# Finding the strain along [001] under uniaxial stress that gives NaCoO2 (Pmmn) the wanted volume per atom

We want to find the strain along [001] under uniaxial stress at which NaCoO2 (Pmmn) has a volume per atom of 10.40 Å³, within 0.01 Å³. The runs are done with MACE-MPA-0+D3(BJ) in MACE 0.3.16. Keep in mind that calculations are available only at -1, 0, +1 and +2 %, so the answer has to be one of these settings.

At 0 %, the first calculation yields 10.33 Å³.

So far the result is too low. Recall that stretching a crystal usually gives it more volume. Following that, we try +1 % next and obtain 10.39 Å³.

This meets the target of 10.40 Å³ within the tolerance, so no further runs are needed.